The aim is to find the pressure for which Li2TaNbO6 (P4/m) has a minimum direct gap of 2.255 eV, with a tolerance of 0.008 eV. Each run is a calculation with PBE in ABINIT. Results can be looked up for the settings 0, 5, 10 and 20 GPa, but not for any intermediate setting.

A first calculation at 0 GPa yields 2.422 eV. With the first run at the edge of the range and its value too high, there is just one direction left. We continue with 10 GPa and obtain 2.334 eV. Drawing a straight line through the last two results, we expect the target at about 19.0 GPa. The run at 20 GPa, the nearest setting we can use, gives 2.254 eV. This is within tolerance: 2.254 eV at 20 GPa. The search took three runs.

The table below lists every run described above, in the order in which it was made.

```json
[
  {"pressure (GPa)": 0, "minimum direct gap (eV)": 2.422},
  {"pressure (GPa)": 10, "minimum direct gap (eV)": 2.334},
  {"pressure (GPa)": 20, "minimum direct gap (eV)": 2.254}
]
```